**Screening crystals of space group Pm that contain arsenic for a target shear modulus**

I want to find, among 13 crystals of space group Pm that contain arsenic, one with a shear modulus of 37.4 GPa, within 0.4 GPa. I compute the candidates one after another with PET-MAD-S 1.6 in UPET. Before starting, I collect the known volume per atom of each candidate from earlier calculations in a table.

| candidate | volume per atom (Å³) |
|---|---|
| Al3GaSb3As | 27.66 |
| Ga2In2As3N | 21.98 |
| In6SbAs5 | 29.43 |
| GaAl3As4 | 22.93 |
| AlGaIn2SbAs3 | 26.96 |
| AlGa7Sb4As4 | 25.82 |
| Ga5Sb2AsP2 | 24.01 |
| Ga10Sb7As2P | 26.75 |
| Al3GaSb2AsP | 25.32 |
| Al2Ga4SbAs5 | 23.90 |
| Al2In2SbAs3 | 26.98 |
| Sc2TaVAl2As2 | 17.02 |
| GaAs2N3 | 14.14 |

Guide for the search: among crystals of space group Pm that contain arsenic, earlier results show that a larger volume per atom mostly comes with a lower shear modulus.

My first calculation is for Al3GaSb2AsP. It gives 33.4 GPa. Too low. The next candidate has a smaller volume per atom: GaAl3As4 (22.93 Å³). The result is 39.7 GPa. Linear estimate from the last two results: the target at a volume per atom near 23.80 Å³. The closest remaining candidate is Al2Ga4SbAs5, with 23.90 Å³, and it yields 37.3 GPa. This crystal is the one I was looking for, so the search ends here.